**Finding the pressure at which CuAu2Sn3 (R-3c) reaches a set volume per atom**

The question is at which pressure the volume per atom of CuAu2Sn3 (R-3c) comes to 20.559 Å³, within 0.050 Å³. The runs use PET-MAD-S 1.6 in UPET. The available settings are 0, 1.5, 3 and 4.5 GPa. No other setting can be run.

The search starts at 1.5 GPa. The result is 21.244 Å³. The value so far is too high. Since pressure lowers the volume per atom, the next setting is 4.5 GPa. It gives 20.577 Å³. The target 20.559 Å³ is met within the tolerance. The search ends here.